This search looks for the biaxial strain in the (0001) plane that brings the band gap of WMoS4 (P-3m1) to 0.82 eV. A deviation of up to 0.01 eV is accepted. All runs use PBE+D3(BJ) in VASP 6.6.1. Only the settings -3, -2, -1 and 0 % were available for the runs.

The starting point is 0 %. It gives 0.79 eV. Since the first setting lies at one end of the range, a result that is too low leaves only one side open. The search moves to -1 %. This run gives 0.82 eV. The result is within the tolerance. No further runs are needed.